ScInN2 (P2/m): the volume per atom as a function of the share of In replaced by Ga

The task is to determine the share of In replaced by Ga that brings the volume per atom of ScInN2 (P2/m) to 10.97 Å³ ± 0.08 Å³, by calculations with PET-MAD-S 1.6 in UPET 0.3.1. Only the settings 0, 33.3, 66.7 and 100 % can be computed.

The search begins at 0 %, which gives 11.93 Å³. A value too high at the extreme setting leaves settings on one side only. Of these, 66.7 % comes next. Its result is 10.93 Å³. The target was 10.97 Å³. This result is within the tolerance, so no further run is needed.